Here's a search for the biaxial strain in the (0001) plane at which Ti4CrN3 (P6_3/mmc) has a density of 5.41 g/cm³ (tolerance 0.01 g/cm³). All runs are PBEsol, done in Quantum ESPRESSO. Keep in mind that runs are only possible at -1, -0.5, 0, +0.5 and +1 %, so the answer has to be one of those settings.

At 0 %, the first calculation comes out at 5.50 g/cm³. The value so far is too high. Since stretching a crystal usually lowers its density, the next setting to try is +1 %, which gave 5.42 g/cm³. Good enough, as it's inside the tolerance, and the search ends there.